We seek, among 10 crystals of four elements, a crystal whose bulk modulus is 258.4 GPa, to within 10.0 GPa. Candidates are calculated one after another with r2SCAN in the unnamed plane-wave code. The mean nearest-neighbour distance of each candidate has been calculated before. The table that follows reports these results.

```
candidate     structure  mean nearest-neighbour distance (Å)
ZnCd2Co6Si3        Cmmm                                2.403
TiTaNb2C4         I-4m2                                2.198
AlGa3In2Sb6        P31m                                2.686
Ba3Hf2PbO9       P4/mmm                                2.267
Ti2VCN2          I4/mmm                                2.078
ZnGeSbP      I2_12_12_1                                2.448
Y3Au3Se4S2           R3                                2.622
ScAl2InN4          P3m1                                1.959
HfTiCN             P3m1                                2.202
Zr5HfAl2N2         Amm2                                2.390
```

Among crystals of four elements, a larger mean nearest-neighbour distance has in earlier results mostly gone together with a lower bulk modulus. The search draws on this tendency.

1. We begin with Zr5HfAl2N2, which gives 148.1 GPa.
2. Since the value is too low, the next candidate should have a smaller mean nearest-neighbour distance. For Ti2VCN2 (2.078 Å), the result is 296.5 GPa.
3. The last two results define a straight line. It reaches the target at a mean nearest-neighbour distance of roughly 2.158 Å, so TiTaNb2C4, at 2.198 Å, is next. Its value is 308.8 GPa.
4. The result for TiTaNb2C4 moved away from the target, against the rule of thumb. The mean nearest-neighbour distance is evidently not all that counts. The search continues. Since the value is too high, the next candidate should have a larger mean nearest-neighbour distance. For Ba3Hf2PbO9 (2.267 Å), the result is 154.8 GPa.
5. By a linear estimate from the last two results, the target corresponds to a mean nearest-neighbour distance near 2.221 Å. The closest remaining candidate is HfTiCN (2.202 Å), which yields 253.4 GPa.

This meets the target of 258.4 GPa within the tolerance. The crystal sought has been found after five runs.